# Finding the share of N replaced by P that gives AlBN2 (Pmc2_1) a chosen density

For AlBN2 (Pmc2_1), we searched for the share of N replaced by P at which the density equals 3.392 g/cm³ to within 0.040 g/cm³, using PBEsol as implemented in GPAW. Runs could be performed only at 0, 25, 50, 75 and 100 %.

The search begins at 25 %, with a result of 3.213 g/cm³.

The result is too low, but with only one point the direction of change is unknown. A second run at 75 % gives 2.804 g/cm³.

The linear estimate based on the last two runs is about 3 %. At 0 %, the nearest setting available, the result is 3.386 g/cm³.

This value is close enough to the target of 3.392 g/cm³, and no further runs are needed.